Calculations with PBEsol in VASP 6.6.1 are used to find the pressure at which the melting point of ZnAu (CsCl type) comes to 1169.43 K, within 20.00 K. Melting was simulated with a machine-learned potential, and the result corrected to PBEsol. Runs are possible at 0, 5, 10 and 15 GPa and at no other settings.

A first run was made at 5 GPa, giving 1026.03 K. A second run at 0 GPa was needed, because the value was too low and one run alone gives no direction. It yielded 829.31 K. The linear estimate based on the last two runs is about 8.6 GPa. Since 10 GPa is the nearest available setting, it was chosen, giving 1174.68 K. The value is accepted, since it falls within the tolerance of the target. The search ends after three runs.